## Which share of Se replaced by Te gives CdSe (zinc blende) the wanted maximum zone-centre vibration frequency

Question: for which share of Se replaced by Te is the maximum zone-centre vibration frequency of CdSe (zinc blende) equal to 217.6 cm⁻¹, within 2.0 cm⁻¹? I settle it with calculations at the bond-order level in LAMMPS 22 Jul 2025. For the calculations, I am limited to 0, 25, 50, 75 and 100 %.

A first run at 75 % yields 204.4 cm⁻¹. Too low. I need a second run to see which way to move, and at 50 % I obtain 218.4 cm⁻¹. This satisfies the tolerance, so no further run is needed. Interpolation between the runs places exactly 217.6 cm⁻¹ near 51.4 %.